## Finding a crystal with a set ionisation energy among single layers that contain oxygen

We searched 10 single layers that contain oxygen for one with an ionisation energy of 5.69 eV (within 0.20 eV). Candidates were calculated one after another with HSE06 in VASP. We did not relax the structures again. They had been relaxed earlier with PBEsol. Each candidate's band gap had been calculated earlier. These values are given below.

```
candidate  band gap (eV)
Cs2O               1.393
NiCl2O8            5.508
Na2O               1.915
Sb2BrClO2          2.718
HfO2               6.552
CdPO3              3.249
ZnGa2O4            2.321
TiGeO3             2.788
Sb2O3              4.651
Pb2SO              2.006
```

The choice followed earlier results for single layers that contain oxygen, in which a larger band gap was mostly accompanied by a higher ionisation energy.

1. A first calculation for Na2O gave 3.32 eV.
2. The value was below the target. We moved to a larger band gap and took CdPO3 (3.249 eV), which gave 8.72 eV.
3. Joining the last two results by a straight line gave a band gap of about 2.500 eV. We took ZnGa2O4, the nearest remaining candidate at 2.321 eV, and got 6.70 eV.
4. The last two results, on a straight line, pointed to a band gap of about 1.857 eV. Among those left, Pb2SO (2.006 eV) was nearest. Its result was 4.74 eV.

The search ended without a match. Based on the results so far and the rule that guided the search, the wanted crystal should have had a band gap between 2.006 eV and 2.321 eV, but none of the untried candidates fell in that range. The closest result was that of Pb2SO, at 4.74 eV.